Which of 10 crystals that contain zinc has a maximum zone-centre phonon frequency without LO shift of 249.70 cm⁻¹, within 10.00 cm⁻¹? To find out, the maximum zone-centre phonon frequency without LO shift was calculated for one candidate after another with PBEsol in GPAW. The volume per atom of each candidate is already known from earlier calculations and is listed in the table below.

```json
[
  {"candidate": "CaZnHgTe3 (P3m1)", "volume per atom (Å³)": 34.5},
  {"candidate": "KZn2Ga (F-43m)", "volume per atom (Å³)": 20.5},
  {"candidate": "NaZn2 (P6/mmm)", "volume per atom (Å³)": 17.9},
  {"candidate": "LiZn (CsCl type)", "volume per atom (Å³)": 14.0},
  {"candidate": "MgZn2CdO4 (Pm)", "volume per atom (Å³)": 12.8},
  {"candidate": "ZnCd2Te2Se (P3m1)", "volume per atom (Å³)": 29.8},
  {"candidate": "Zn2SeS (P6_3mc)", "volume per atom (Å³)": 20.7},
  {"candidate": "MgZnO2 (P3m1)", "volume per atom (Å³)": 11.9},
  {"candidate": "ZnCdSeS (Pmm2)", "volume per atom (Å³)": 23.4},
  {"candidate": "VZn2BAs4 (I-4)", "volume per atom (Å³)": 19.4}
]
```

Previous results indicate that, for crystals that contain zinc, those with a larger volume per atom tend to have a lower maximum zone-centre phonon frequency without LO shift. I used this to select the candidates.

1. For the first candidate, Zn2SeS, the maximum zone-centre phonon frequency without LO shift is 331.96 cm⁻¹.
2. The value is above the target, so the next candidate has a larger volume per atom. This is ZnCd2Te2Se (29.8 Å³), which gives 185.60 cm⁻¹.
3. The last two results give a linear estimate of about 25.8 Å³ for the volume per atom. Among those left, ZnCdSeS comes nearest at 23.4 Å³, and its result is 270.69 cm⁻¹.

The search therefore ended without a match. On the basis of the results so far and the rule guiding the search, the crystal being sought should have a volume per atom between 23.4 Å³ and 29.8 Å³, yet none of the untried candidates falls within that range. The closest result was that of ZnCdSeS, at 270.69 cm⁻¹.